This section reports on a search among 12 crystals of three elements for one with a quasiparticle mass enhancement of 2.417, with a tolerance of 0.030. Each candidate is calculated in turn with PBEsol+DMFT in w2dynamics 1.1.5 on the bands of Quantum ESPRESSO 7.5. The structures used here were relaxed beforehand with r2SCAN. The calculations assume a paramagnet at 600 K.

The maximum lasting d-shell moment of each candidate is known from earlier calculations and is listed below.

| candidate | structure | max. lasting moment of a d shell (μB) |
|---|---|---|
| BaRu2As2 | I4/mmm | 0.00 |
| TiBiO3 | R-3c | 0.31 |
| Ti2WSi2 | P4/mbm | 0.08 |
| TiNbCo4 | Pmma | 0.32 |
| Rh2WMo | P4/mmm | 0.05 |
| Al5CoPd3 | Imm2 | 0.30 |
| CuPtO2 | R-3m | 0.52 |
| AlCuMo | Imma | 0.10 |
| TaInRu2 | Heusler | 0.06 |
| LuInCo2 | Pmma | 0.91 |
| PdRhO2 | R-3m | 0.09 |
| VIr2W | Imma | 0.20 |

Among crystals of three elements, earlier results indicate that a larger maximum lasting d-shell moment mostly goes with a larger quasiparticle mass enhancement. The selection of candidates is guided accordingly. The search started from TiBiO3, for which the calculated quasiparticle mass enhancement is 1.641. The result lies below the target. Accordingly, CuPtO2 was selected, whose maximum lasting d-shell moment of 0.52 μB is larger. Its calculation yielded 1.912. From a linear estimate through the last two points, a maximum lasting d-shell moment of about 0.91 μB is expected to meet the target. LuInCo2, with 0.91 μB, lies closest, and it gave 2.422. This identifies the crystal sought, and no further candidates need to be examined.